Out of 15 crystals that contain copper, the aim was to find one with a Drude plasma energy of 7.33 eV, allowing 0.10 eV. Candidates were calculated one after another with PBEsol in the unnamed plane-wave code.

Earlier calculations had given the Fermi velocity for every candidate. These values are collected in the following table.

| candidate | structure | mean Fermi velocity (×10⁵ m/s) |
|---|---|---|
| NbCu | I4_1/amd | 2.9 |
| TiCu3 | Fm-3m | 3.4 |
| CoCuAg2 | Heusler | 1.8 |
| TiCuRu2 | P4/mmm | 2.8 |
| InCuAu | half-Heusler | 11.0 |
| InCu2Sn | P-6m2 | 10.8 |
| Cu2Pt | CdI2 type | 8.4 |
| Al2CoCu | Heusler | 5.6 |
| CuW | P4/mmm | 5.0 |
| Al2NiCu | Heusler | 10.2 |
| AlCuRu2 | Pmm2 | 2.8 |
| AlCuIr | P3m1 | 5.6 |
| Nb2CuRu | P4/mmm | 3.3 |
| TiCu2Ag | I-4m2 | 2.8 |
| InCuPd2 | P3m1 | 5.5 |

For crystals that contain copper, earlier results indicated that a higher Fermi velocity mostly went with a higher Drude plasma energy. We used this to choose among the candidates. Starting with AlCuRu2, we found a Drude plasma energy of 4.88 eV. The last value fell short of the target, so Cu2Pt, with its higher Fermi velocity of 8.4 ×10⁵ m/s, was calculated next, giving 7.24 eV. This crystal fell within the tolerance, so the search was complete after two runs.